At which biaxial strain in the (0001) plane does the in-plane stress of Na3Sb (P6_3/mmc) come to 0.6 GPa, within 0.1 GPa? I tried to answer this with r2SCAN calculations in GPAW 26.7.0. I could only run the calculations at -2, -1, +1 and +2 %, so the answer has to come from those settings.

I began with −2 %, which gives −1.4 GPa. So far the value was too low. It is well established that more stretching needs more tensile stress, so the next setting to try was −1 %, and it gave −0.6 GPa.

Drawing a straight line through the last two results, I expect the target near +0.5 %. I ran the closest available setting, +1 %, and got 0.6 GPa. This falls within the tolerance, and I stopped there.

Here is the full record of those runs, in the order they were made.

| strain (%) | in-plane stress (GPa) |
|---|---|
| −2 | −1.4 |
| −1 | −0.6 |
| 1 | 0.6 |